## Using the biaxial strain in the (100) plane to reach a target in-plane stress for In2Si2O7 (C2/m)

In this example, the question is at which biaxial strain in the (100) plane the in-plane stress of In2Si2O7 (C2/m) reaches -7.090 GPa, within 0.700 GPa. To answer it, we run calculations with PET-OMat-S in UPET. In this tutorial, the only settings we can run are -3, -1.5, +1.5 and +3 %.

As a first run, we take +3 %. This gives 6.508 GPa.
So far the value is too high. Since more stretching needs more tensile stress, the next setting should lie on the side this points to, so we try -1.5 %. It gives -3.382 GPa.
Next, we draw a straight line through the last two points. It meets the target near -3.2 %, so we run at -3 %, the closest setting, and get -6.946 GPa.
This result is close enough to the target of -7.090 GPa, and the search stops here after three runs.

Below, each run from the steps above appears once, in the same order as in the text.

```
strain (%)  in-plane stress (GPa)
3                           6.508
-1.5                       -3.382
-3                         -6.946
```